For 13 crystals of space group C2/m, the question is which one has a band gap of 2.49 eV, give or take 0.10 eV. The band gap of each candidate is calculated in turn with PBE in GPAW. Before these calculations, the crystal structures had been relaxed with PBEsol. The mean atomic mass is already known for every candidate and is listed below.

```
candidate   mean atomic mass (u)
Al6GaInN8                     29
InPt4Sb                      169
Ni2PtRh2Ru                   103
Sc4InN5                       36
FeNiRu2                       79
In2Si2O7                      36
NbW2Mo                       139
Tl2BiSbSe4                   132
LaTa3O9                       64
Mn3Zn2O8                      33
HfSi3O8                       33
Cd3SeS2                       80
TiTa2C3                       74
```

Within crystals of space group C2/m, earlier results point to a smaller band gap for those with a higher mean atomic mass, in most cases. This serves as a guide in the search.

For NbW2Mo, the first candidate, the result is 0.00 eV. Too low. The search turns to LaTa3O9, whose mean atomic mass of 64 u is lower, and finds 2.38 eV. That is too low, so a crystal with a lower mean atomic mass comes next: Sc4InN5, with 36 u. It gives 0.76 eV. This does not fit the rule of thumb: the result for Sc4InN5 is further from the target, showing that mean atomic mass alone does not settle it. The search continues. With the result too low, Al6GaInN8 follows, having a lower mean atomic mass of 29 u. It gives 2.50 eV. That makes it the crystal sought, and the search stops after four runs.